To find which of 9 films with (100) faces has an ionisation energy of 5.5 eV within 0.1 eV, calculations with PBE+D3(BJ) in CP2K were carried out candidate by candidate. Prior to these calculations, the structures were relaxed with r2SCAN. The candidates are listed below together with their band gap, as determined in earlier calculations.

\begin{tabular}{lrrr}
\hline
candidate & crystal structure & film & band gap (eV) \\
\hline
AlGa4As5(100) & Imm2 & 6.0 Å & 0.328 \\
Mg2Ge3O8(100) & C2/m & 14.6 Å & 3.139 \\
GaAlN2(100) & P-4m2 & 11.0 Å & 2.031 \\
AlGa2Sb2As(100) & Imm2 & 4.3 Å & 0.864 \\
BaCdPF(100) & P4/nmm & 6.6 Å & 0.894 \\
AlGa2N3(100) & Imm2 & 9.5 Å & 1.941 \\
SrBiClO2(100) & Cmcm & 8.5 Å & 1.528 \\
Ca4P2O(100) & I4/mmm & 11.3 Å & 0.217 \\
Al4GaP5(100) & Imm2 & 7.8 Å & 1.480 \\
\hline
\end{tabular}

Among films with (100) faces, a larger band gap has been found in earlier results to go mostly with a higher ionisation energy, and the choice of candidates was guided accordingly.

For Ca4P2O(100), the first candidate, the calculation gave 2.9 eV. A crystal with a larger band gap was needed after this low value, and GaAlN2(100), at 2.031 eV, was calculated, giving 5.6 eV. With this, the sought crystal was found after two runs in total.